# Finding a target electron affinity among films that contain aluminium

Among 13 films that contain aluminium, we want one whose electron affinity is 3.330 eV, within 0.090 eV. The electron affinity comes from LDA calculations in VASP, one crystal at a time.

Here is the mean nearest-neighbour distance for each candidate, taken from earlier calculations.

```
candidate          crystal structure    film  mean nearest-neighbour distance (Å)
GaAlSb2(11-20)                   R3m   8.6 Å                                 2.63
AlIn4As2P3(11-20)                R3m   8.2 Å                                 2.48
AlN(10-10)                  wurtzite   5.4 Å                                 1.78
GaAlN2(11-20)                   P3m1   6.2 Å                                 1.83
ScAlN2(110)                   P4/mmm  12.8 Å                                 2.07
AlInS3(10-10)               P6_3/mmc  13.5 Å                                 2.38
AlGa4As3P2(11-20)                R3m   5.9 Å                                 2.37
Al5InSb6(10-10)                 P31m  19.6 Å                                 2.65
YAlO3(11-20)                    P3m1   5.0 Å                                 1.83
AlGaO3(100)                     C2/m  17.3 Å                                 1.83
AlGa2P3(11-20)                  P3m1   5.7 Å                                 2.32
ScZnAlO4(11-20)                  R3m   8.0 Å                                 1.88
La2AlGaO6(11-20)                 R-3   5.4 Å                                 1.94
```

For films that contain aluminium, earlier results show that a larger mean nearest-neighbour distance mostly goes with a larger electron affinity. We use this to pick the next candidate.

1. First we calculate AlInS3(10-10). Its electron affinity is 4.963 eV.
2. The value is above the target. So the next crystal should have a smaller mean nearest-neighbour distance. AlN(10-10) has 1.78 Å, and it gives 3.356 eV.

This value is close enough to 3.330 eV. We have found our crystal.